Task: find the strain along [001] under uniaxial stress that brings the minimum direct gap of Cs2InBiBrCl5 (I4mm) to 1.405 eV (tolerance 0.010 eV). Method: PBE, program: VASP. The calculations are restricted to the settings -2.25, -1.5, -0.75 and 0 %.

The search begins at 0 %, where the value is 1.423 eV. The first run used a setting at one end of the range, and its value was too high. Only settings on one side remain, so the next run uses −1.5 %. It gives 1.332 eV. The results at −1.5 % and 0 % bracket the target. A run at −0.75 %, which lies between them, gives 1.375 eV. Result: no setting is within the tolerance. The target 1.405 eV is bracketed by the neighbours −0.75 % and 0 %, but both miss it. Closest: 0 %, with 1.423 eV. Linear estimate for the target: about −0.28 %.